Among 15 crystals that contain barium, one with a density of states near the Fermi level of 0.08 states/eV per atom, within 0.02 states/eV per atom, was sought. The density of states near the Fermi level was calculated for one candidate at a time with Quantum ESPRESSO 7.5 at the r2SCAN level. The geometries used were obtained from a preceding relaxation with PBEsol.

The following table lists the candidates together with their known mean atomic mass.

| candidate | mean atomic mass (u) |
|---|---|
| BaFeO3 (P6_3/mmc) | 48 |
| BaMnAu2 (P4/mmm) | 147 |
| Ba2CaSi6 (P-3m1) | 54 |
| Ba2SrSi6 (P-3m1) | 59 |
| BaMnPd2 (P4/mmm) | 101 |
| BaB3C5 (Amm2) | 26 |
| BaSi2 (P6/mmm) | 64 |
| BaCoO3 (P6_3/mmc) | 49 |
| Ba2ZrMoO6 (Fm-3m) | 56 |
| CsBa (C2/m) | 135 |
| Ba2CaOsO6 (Fm-3m) | 60 |
| BaSrCuO3 (Imm2) | 56 |
| BaCo2CN (Fmmm) | 56 |
| Ba2TaVO6 (P4/mmm) | 60 |
| Ba2NbVO6 (P4/mmm) | 51 |

For crystals that contain barium, it was found earlier that the density of states near the Fermi level is mostly higher where the mean atomic mass is higher. This trend is used in selecting candidates. The first candidate was Ba2NbVO6, for which a density of states near the Fermi level of 0.24 states/eV per atom was obtained. A result above the target was obtained, so BaB3C5 was selected, having a lower mean atomic mass of 26 u. The calculation gave 0.07 states/eV per atom. The target of 0.08 states/eV per atom is thus met within the tolerance, and the search is concluded after two runs.